Using UPET 0.3.1 at the PET-OMat-S+D3(BJ) level, I search 12 crystals that contain tin for a Young's modulus of 386.34 GPa, with a tolerance of 8.00 GPa, calculating one candidate at a time.

The mean nearest-neighbour distance of each candidate is known from earlier calculations and is listed in the table below.

```
candidate,structure,mean nearest-neighbour distance (Å)
Cs6ZnSnTe6,Cm,3.131
SiSn3C4,P-43m,2.018
GeSn2Se6,C2/m,2.654
HfSn2Se6,C2/m,2.701
HgSnS3,R-3,2.506
Sn3Se4S2,Cm,2.658
Cd2GeSnAsP3,P1,2.427
GeSnSe3S,P3m1,2.614
Si7SnC8,R3m,1.891
SnSeS,P3m1,2.656
PtSn2S6,P-3m1,2.518
TiSn2S6,P-3m1,2.526
```

Since earlier results for crystals that contain tin mostly pair a larger mean nearest-neighbour distance with a lower Young's modulus, I use the mean nearest-neighbour distance to pick which candidate to try. A first calculation for GeSnSe3S yields 50.56 GPa. Since the value is too low, the next candidate should have a smaller mean nearest-neighbour distance. I take SiSn3C4 (2.018 Å), which yields 246.98 GPa. The value lies below the target, so I select Si7SnC8, with a smaller mean nearest-neighbour distance of 1.891 Å. I find 390.03 GPa. This crystal is the one sought, as its value is close enough to 386.34 GPa to meet the tolerance.